For PtMo (Pmma), we look for the biaxial strain in the (010) plane at which the density equals 16.05 g/cm³ to within 0.03 g/cm³. Each run uses LDA in Quantum ESPRESSO. Runs are possible only at 0, +0.75, +1.5 and +2.25 %, so the answer is limited to these settings.

The search begins at 0 %, which gives 16.56 g/cm³.
So far the result is too high. It is known that stretching a crystal usually lowers its density. This points to +0.75 % as the next setting, which yields 16.39 g/cm³.
From the last two runs, a linear estimate gives +2.25 %. At +2.25 %, the closest available setting, the result is 16.03 g/cm³.
At +2.25 % the result, 16.03 g/cm³, is close enough to 16.05 g/cm³. That ends the search after three runs.